## Finding the pressure that gives CsAu (CsCl type) the mean nearest-neighbour distance we want

Suppose we want the mean nearest-neighbour distance of CsAu (CsCl type) to be 3.68 Å, give or take 0.02 Å. What pressure is needed? Calculations with r2SCAN, using VASP, will tell us. Runs are possible at 0, 1, 2 and 4 GPa, and at no other settings in between or beyond these.

A first run at 0 GPa returns 3.71 Å. With the value currently too high, we can use the fact that pressure usually brings the atoms closer together. This points us to 2 GPa, which gives 3.58 Å. Since the target falls between the values at 0 GPa and 2 GPa, the next run is at 1 GPa, in between. This gives 3.63 Å. The settings 0 GPa and 1 GPa are neighbours, and the target of 3.68 Å lies between their results, but neither result is within the tolerance. The closest is 0 GPa, with 3.71 Å. A straight line between the two results would reach the target at about 0.4 GPa.